Using MACE-MPA-0 in MACE 0.3.16, we calculate the maximum zone-centre phonon frequency without LO shift of 14 crystals that contain silicon one at a time until one lies within 30 cm⁻¹ of 387 cm⁻¹.

Earlier calculations give the volume per atom for every candidate. These values are collected in the following table.

```
candidate       structure  volume per atom (Å³)
HfSi                 Cmmm                  17.9
PdPtRu2Si2          P-6m2                  13.7
SiGePbC              P3m1                  20.0
HfSiO4               Cmmm                  10.2
ZrMoSi4                P2                  15.0
LuYSi2O7               C2                  13.1
Ti2NbSiC4            P3m1                  12.9
Si3Sn9O16            C222                  14.9
Co5NiSi3             Amm2                  11.2
Ta3Pt3SiGe2           P-6                  15.9
Si3CO8                 C2                  12.3
AuSiAs       half-Heusler                  20.2
HfTa6SiC4           P-6m2                  13.5
SiO2               Pna2_1                  15.7
```

Within crystals that contain silicon, earlier results show that the maximum zone-centre phonon frequency without LO shift is mostly lower when the volume per atom is larger. Candidates are chosen with this in mind.

First we calculate HfSi: the maximum zone-centre phonon frequency without LO shift is 307 cm⁻¹. We need a higher value and therefore a smaller volume per atom. The next candidate, SiO2 (15.7 Å³), yields 1159 cm⁻¹. Since the value is above the target, the next choice is Ta3Pt3SiGe2, whose volume per atom is larger at 15.9 Å³. The result is 401 cm⁻¹. The search ends with this crystal, which meets the target after three runs.